Among 15 sheets that contain sulfur, we look for an interlayer binding energy of 0.2774 J/m², within 0.0200 J/m². The interlayer binding energy of each candidate is calculated in turn, with PET-OMat-S+D3(BJ) in UPET.

For each candidate, the layer spacing is known from previous calculations. We list these values first.

```
candidate	form	layer spacing (Å)
GaInSeS	parallel, Se over In	8.026
HfSeS	parallel, Se over Hf	6.096
GeSeS	parallel, S over Se	6.540
WTeS	parallel, S over W	6.429
ScGaS3	parallel, S over S	9.547
MoTeS	turned 180°, Te over Mo	6.422
InS	turned 180°, S over S	8.780
SiS2	parallel, S over S	6.416
MoS2	turned 180°, S over S	6.584
Ga2SeS	parallel, S over Ga	7.789
WSeS	parallel, Se over W	6.301
PtS2	turned 180°, S over a deeper S	5.082
Bi2Se2S	parallel, Se over Bi	9.607
GaInS2	parallel, S over S	8.523
PtSeS	turned 180°, Se over Se	5.143
```

For sheets that contain sulfur, earlier results give a useful rule: the layer spacing and the interlayer binding energy mostly move in opposite directions, so a larger layer spacing points to a lower interlayer binding energy. We let this guide the search.

For PtSeS, our first candidate, the calculation gives 0.5323 J/m². Since we are above the target, we move to a larger layer spacing. The candidate is Ga2SeS (7.789 Å), and it gives 0.2883 J/m². This result agrees with 0.2774 J/m² within the tolerance, and the search ends with this crystal after two runs.